**Exercise: choosing among films that contain nitrogen by electron affinity**

Problem: 14 films that contain nitrogen are candidates for an electron affinity of 2.605 eV, within 0.100 eV. We calculate them one by one with r2SCAN in GPAW 26.7.0.

Start from band gap, known for each candidate from earlier calculations.

```
candidate,crystal structure,film,band gap (eV)
H4BrN(110),P-43m,14.0 Å,4.396
YScInN3(010),Imm2,9.5 Å,1.659
CsCSN(100),Pnma,4.0 Å,4.954
Al2AsN(010),Cm,3.6 Å,2.734
NbN(110),I4_1md,7.1 Å,0.216
ScIn2N3(100),Cmc2_1,10.7 Å,1.505
InN(10-10),wurtzite,12.2 Å,0.339
ScInN2(010),Pmc2_1,18.3 Å,1.486
ScAl5N6(010),C2/m,8.8 Å,1.175
AlN(10-10),wurtzite,13.5 Å,3.264
AlBSbN(11-20),P3m1,6.8 Å,0.638
In2AsN(100),Pmn2_1,5.8 Å,0.872
Al3SbPN(010),Cm,7.3 Å,1.444
BN(10-10),wurtzite,6.6 Å,4.816
```

For films that contain nitrogen, earlier results show that those with a larger band gap mostly have a smaller electron affinity, so the choice follows band gap.

The search begins with H4BrN(110), giving 1.445 eV. To bring the value up, we choose a smaller band gap. Al2AsN(010) has 2.734 eV and gives 3.049 eV. A linear estimate places the target at about 3.194 eV in band gap. Of the remaining crystals, AlN(10-10) (3.264 eV) is nearest. Result: 2.549 eV. This is the one looked for. It agrees with 2.605 eV within the tolerance.